Calculations with LDA in FLEUR serve to find the share of Ag replaced by K at which the band gap of AgBr (rock salt) equals 0.821 eV within 0.100 eV. Before these calculations, the structures were relaxed with PBEsol. Runs could be performed at 0, 25, 50, 75 and 100 % and at no other settings.

The search starts at 0 %, which gives 0.365 eV.

The value from the first run, made at an extreme setting, lies below the target. With the search thus confined to one side, 50 % follows and gives 0.772 eV. This is close enough to the target, and two runs suffice.